At which biaxial strain in the (110) plane does the minimum direct gap of SrF2 (fluorite) come to 6.882 eV, within 0.005 eV? This is determined from PBE calculations carried out in Quantum ESPRESSO. The available runs are restricted to -0.5, 0, +0.5 and +1 %, and no intermediate settings can be computed.

At −0.5 %, the first calculation yields 6.898 eV.

The search began at an extreme of the available settings. The value obtained there was too high, which leaves only settings on one side. Of these, 0 % is taken next and gives 6.883 eV.

Since this is within the tolerance, the search terminates here, having required two runs.